## BaSr2Sn3O9 (P4/mmm): finding the right biaxial strain in the (001) plane for a target mean nearest-neighbour distance

Take BaSr2Sn3O9 (P4/mmm). Which biaxial strain in the (001) plane gives it a mean nearest-neighbour distance of 2.1892 Å, to within 0.0030 Å? We'll find out by running PBEsol in VASP 6.6.1. The choices are -3, -1.5, 0, +1.5 and +3 %. Those are the only settings we can run.

At +3 %, the result is 2.2250 Å. That's our starting point. Right now we are too high. Here is the physics: stretching a crystal usually moves its atoms apart. That points to +1.5 %. The result is 2.2153 Å. Draw a straight line through the last two runs. It hits the target at about -2.5 %. The nearest setting we can use is -3 %. There we get 2.1647 Å. Put a straight line through those two points. The target sits at roughly -0.8 %. We run -1.5 %, the nearest setting, and get 2.1878 Å. This one is within the tolerance. So we are finished. It took four runs.